**Band gap across crystals of space group Imm2 and the search for a target value**

Which of these 10 crystals of space group Imm2 has a band gap of 1.094 eV, within 0.080 eV? To find out, I calculate the band gap for one candidate at a time with revPBE+D3 in SIESTA 5.4.2.

Here is the volume per atom of each candidate, as known from earlier calculations:

| candidate | volume per atom (Å³) |
|---|---|
| AlB3N4 | 9.556 |
| Cd3SeS2 | 26.314 |
| Zn3Be2Te4Se | 24.506 |
| Hg3SeS2 | 27.090 |
| Mg2Zn3Te4Se | 28.831 |
| Zn3Hg2Te4Se | 29.312 |
| Cd3HgTe3S | 31.844 |
| Zn3Cd2Te4Se | 29.367 |
| In3Sb2P | 32.381 |
| ZnCd2Hg2S5 | 24.233 |

Among crystals of space group Imm2, a larger volume per atom has mostly gone with a smaller band gap in earlier results. That helped decide which candidate to try.

The first calculation, for Mg2Zn3Te4Se, gave 1.776 eV. That is too high, so the next candidate has a larger volume per atom: Cd3HgTe3S, with 31.844 Å³. It gave 0.506 eV. From the two latest results, a straight line suggests a volume per atom of roughly 30.449 Å³. Among the remaining candidates, Zn3Cd2Te4Se is closest with 29.367 Å³. Its result was 1.072 eV. That matches the target of 1.094 eV within the tolerance, so this is the crystal I was looking for. It took three runs to find it.